This memo describes a search among 13 crystals of four elements for one with a minimum direct gap of 1.74 eV, within 0.10 eV. Candidates are calculated one by one with PBEsol in SIESTA 5.4.2. Structural relaxation was carried out in advance with PBE, not with the method used for the values reported here. The mean atomic mass of each candidate is already known and is listed below.

| candidate | structure | mean atomic mass (u) |
|---|---|---|
| SrZrAl2O6 | R32 | 32.88 |
| MgBe2Pb2S5 | C2/m | 61.70 |
| Sc2GaInN4 | P3m1 | 41.31 |
| Ba2ScTaO6 | Amm2 | 59.66 |
| Al3Ga2AsP4 | R3m | 41.92 |
| MgBiSbSe4 | C2/m | 95.85 |
| LaYAl2O6 | Imm2 | 37.78 |
| Cs2PtI3Cl3 | R3m | 105.33 |
| LiTa2AgO6 | R3 | 57.27 |
| Zn4AlInO7 | P6_3/mmc | 39.64 |
| ScAuSeS | R3m | 88.24 |
| La2ScInO6 | P4/mmm | 53.36 |
| MgZn4CdO6 | P3m1 | 41.19 |

The selection relies on a trend seen in earlier results for crystals of four elements: those with a higher mean atomic mass mostly have a smaller minimum direct gap. For La2ScInO6, the first candidate, the calculated minimum direct gap is 2.80 eV. To lower the result, the next crystal has a higher mean atomic mass: ScAuSeS, at 88.24 u. Its calculation gives 1.15 eV. To raise the result, the next crystal has a lower mean atomic mass: MgBe2Pb2S5, at 61.70 u. Its calculation gives 0.92 eV. Contrary to the rule of thumb, the result for MgBe2Pb2S5 is further from the target than before. This shows that the mean atomic mass is not all that matters, and the search goes on. Since the result falls short of the target, the next candidate should have a lower mean atomic mass. This is LiTa2AgO6 (57.27 u), which gives 2.29 eV. Drawing a straight line through the two most recent results gives a mean atomic mass of roughly 59.05 u. Among those left, Ba2ScTaO6 (59.66 u) is nearest and yields 1.71 eV. This is the crystal in question, and no further candidates are examined.